From a set of 12 crystals of space group Pm-3m, a crystal with a transverse speed of sound of 4.37 km/s is sought, with a tolerance of 0.10 km/s. The transverse speed of sound is computed for one candidate at a time using PET-OMAD-S in UPET. The following table lists the candidates and their known mean atomic mass.

| candidate | mean atomic mass (u) |
|---|---|
| Sc3TiN4 | 30 |
| Li3AgBr4 | 56 |
| Sr4Te3S | 96 |
| K8Te3Se | 65 |
| Sc4SbP3 | 49 |
| CsK3Cl4 | 49 |
| Ba3PbTe4 | 141 |
| CsK3I4 | 95 |
| Cd3PbSe4 | 108 |
| Sc3AlO | 36 |
| Zn3CdO4 | 47 |
| HfTi3N4 | 47 |

Among crystals of space group Pm-3m, a higher mean atomic mass has mostly been found together with a lower transverse speed of sound in earlier results, and the search is directed accordingly.

The first candidate is Zn3CdO4, whose transverse speed of sound comes out as 2.97 km/s.

Since the result falls short of the target, the next candidate should have a lower mean atomic mass. Sc3TiN4, at 30 u, is selected and yields 6.29 km/s.

From the last two results, a linear estimate indicates a mean atomic mass of approximately 40 u. The next candidate is therefore Sc3AlO (36 u), with the result 4.33 km/s.

With this result the search is complete after three runs. The crystal matches 4.37 km/s within the tolerance.